Matching a wanted maximum atomic spin moment within a set of crystals of space group C2/m

Here we search 13 crystals of space group C2/m for a maximum atomic spin moment of 0.46 μB, allowing 0.08 μB. The calculations use LDA in FLEUR and treat one candidate at a time. The crystal structures were not relaxed with the same method. That step had already been done with PBEsol.

Before starting, it helps to recall the density of states near the Fermi level of the candidates, known from earlier calculations:

\begin{tabular}{lr}
\hline
candidate & DOS within 0.2 eV of the Fermi level (states/eV per atom) \\
\hline
Ni2Cu2Ru & 1.541 \\
CrNiB8 & 0.455 \\
MnCoGe2 & 0.734 \\
CoNi5 & 1.340 \\
CoCuAu2 & 1.089 \\
Co3NiIr2 & 1.399 \\
MnCrB8 & 0.228 \\
CoPd5 & 1.393 \\
FeCo2Ni3 & 1.149 \\
Co2NiPt3 & 1.136 \\
ZrVCo4Si4 & 0.615 \\
CoCu5 & 0.887 \\
Ni3Cu4 & 0.808 \\
\hline
\end{tabular}

To choose among the candidates, we use a trend seen in earlier results for crystals of space group C2/m: those with a higher density of states near the Fermi level mostly show a larger maximum atomic spin moment.

We start the search with ZrVCo4Si4 and obtain 0.00 μB. Since the value is too low, the next candidate should have a higher density of states near the Fermi level. We take CoCu5, with 0.887 states/eV per atom, which gives 1.10 μB. The last two results give a linear estimate. The target should lie at a density of states near the Fermi level of about 0.729 states/eV per atom. Among those left, MnCoGe2 is closest at 0.734 states/eV per atom. It yields 0.49 μB. The result lies within the tolerance, which makes this the crystal sought. No further candidates need to be checked.